# Tuning MoN (P6_3mc) to a chosen volume per atom by varying the strain along [0001] under uniaxial stress

We want to find the strain along [0001] under uniaxial stress that brings the volume per atom of MoN (P6_3mc) to 9.89 Å³, give or take 0.01 Å³, using PET-OMAD-S in UPET 0.3.1. Runs can be done at 0, +1.2, +2.4 and +3.6 %, but not at any setting in between or beyond.

At 0 %, the first result is 9.82 Å³. The value we have is too low, and we know that stretching a crystal usually gives it more volume. That points us to +2.4 %. This run gives 9.90 Å³. That falls close enough to 9.89 Å³, and the search is done. Between the runs, an interpolated estimate for exactly 9.89 Å³ is about +2.10 %.